Tuning the mean nearest-neighbour distance of CrB (I4_1/amd) by pressure

We want to find the pressure at which CrB (I4_1/amd) has a mean nearest-neighbour distance of 1.9599 Å, within 0.0010 Å. The runs are done with SevenNet-l3i5, using SevenNet. The calculations are limited to a fixed set of settings, namely 0, 5, 10 and 15 GPa, and no values in between are available.

At 15 GPa, the starting point, the result is 1.9416 Å. The value so far is too low. Since pressure usually brings the atoms closer together, the next setting should lie on the side this indicates, and so we take 5 GPa, which gives 1.9604 Å. With this the target of 1.9599 Å is reached within the tolerance, and the search ends after two runs. Between the runs, by interpolation, precisely 1.9599 Å corresponds to about 5.27 GPa.